**Tuning the volume per atom of AlFeCu3Pd3 (P-4m2) by biaxial strain in the (001) plane**

To find the biaxial strain in the (001) plane at which AlFeCu3Pd3 (P-4m2) has a volume per atom of 13.757 Å³ within 0.005 Å³, runs at several settings are calculated with EAM in LAMMPS. Calculations are available only at 0, +0.8, +1.6 and +2.4 %.

A first run at 0 % yields 13.687 Å³.

So far the value is too low. It is known that stretching a crystal usually gives it more volume, and this points to +0.8 % as the next setting. The calculation there gives 13.727 Å³.

On a straight line through the last two runs, the target falls at roughly +1.40 %. The next run is therefore at +1.6 %, which gives 13.756 Å³.

The target is reached within the tolerance, and the search finishes here.